Matching a target minimum direct gap within a set of films with (100) faces

Among 9 films with (100) faces, one with a minimum direct gap of 3.1 eV, within 0.1 eV, is to be found. Candidates are calculated one at a time with PBE in the unnamed code. Known mean nearest-neighbour distance of the candidates, from previous calculations:

```
candidate        crystal structure    film  mean nearest-neighbour distance (Å)
Pb6Te2SeS3(100)               C2/m  19.8 Å                                 2.94
TaVO5(100)                  Pmn2_1   5.6 Å                                 1.76
NbAlO4(100)                   C2/m  11.7 Å                                 1.87
ZrTi3O8(100)                  Cmmm   9.9 Å                                 1.91
SnSiO4(100)                P-42_1m   6.8 Å                                 1.75
Si2GeC(100)                 Pmn2_1  12.4 Å                                 2.01
LaAgSO(100)                 P4/nmm  12.3 Å                                 2.45
Al4GaP5(100)                  Imm2   7.8 Å                                 2.35
CdSO4(100)                  Pmn2_1  13.1 Å                                 1.62
```

The choice was guided by earlier results for films with (100) faces: where the mean nearest-neighbour distance is larger, the minimum direct gap is mostly smaller.

First candidate: TaVO5(100). Result: 1.7 eV. To bring the result up, CdSO4(100) is calculated next, with a smaller mean nearest-neighbour distance of 1.62 Å. It gives 3.1 eV. This crystal meets the target. The search was completed in two runs.